Question: which of 17 crystals that contain scandium has a mean nearest-neighbour distance of 2.79 Å, within 0.03 Å? The mean nearest-neighbour distance is calculated for one candidate at a time with r2SCAN in the unnamed plane-wave code.

The mean atomic mass is already known for each candidate:

<table>
<tr><th>candidate</th><th>structure</th><th>mean atomic mass (u)</th></tr>
<tr><td>ScGa2N3</td><td>P3m1</td><td>37.7</td></tr>
<tr><td>Ca2ScRuO6</td><td>Fm-3m</td><td>32.2</td></tr>
<tr><td>YSc4N5</td><td>I4/mmm</td><td>33.9</td></tr>
<tr><td>Sc4GaN5</td><td>C2/m</td><td>32.0</td></tr>
<tr><td>ScNb2VB4</td><td>Amm2</td><td>40.6</td></tr>
<tr><td>Sc2GaAg</td><td>P4/mmm</td><td>66.9</td></tr>
<tr><td>Sc4AlGaAs6</td><td>P3m1</td><td>60.5</td></tr>
<tr><td>ScAl3N4</td><td>Pm-3m</td><td>22.7</td></tr>
<tr><td>ScInC3N6</td><td>R3c</td><td>25.4</td></tr>
<tr><td>MgScGe</td><td>P6_3/mmc</td><td>47.3</td></tr>
<tr><td>RbScSeO</td><td>Pmm2</td><td>56.3</td></tr>
<tr><td>YSc2Ga2N5</td><td>R-3m</td><td>38.8</td></tr>
<tr><td>ScInO3</td><td>R3c</td><td>41.6</td></tr>
<tr><td>ScTaNb2Re2</td><td>Imm2</td><td>130.7</td></tr>
<tr><td>ScAlAu</td><td>P6_3mc</td><td>89.6</td></tr>
<tr><td>ScTaRu2</td><td>Heusler</td><td>107.0</td></tr>
<tr><td>Ba2ScNbO6</td><td>P4/mmm</td><td>50.9</td></tr>
</table>

The choice of candidate relies on earlier results for crystals that contain scandium, in which a higher mean atomic mass mostly came with a larger mean nearest-neighbour distance.

Run 1: Sc4GaN5. Result 2.21 Å. A higher mean atomic mass should raise the result. Candidate ScAlAu (89.6 u) gives 2.69 Å. The last two results, joined by a straight line, place the target near a mean atomic mass of 101.6 u. Of the remaining candidates, ScTaRu2 (107.0 u) is closest. Result 2.74 Å. Linear estimate from the last two results: mean atomic mass about 124.4 u. Closest remaining candidate ScTaNb2Re2 (130.7 u) gives 2.79 Å. The target was 2.79 Å, and this crystal meets it. Search stopped after four runs.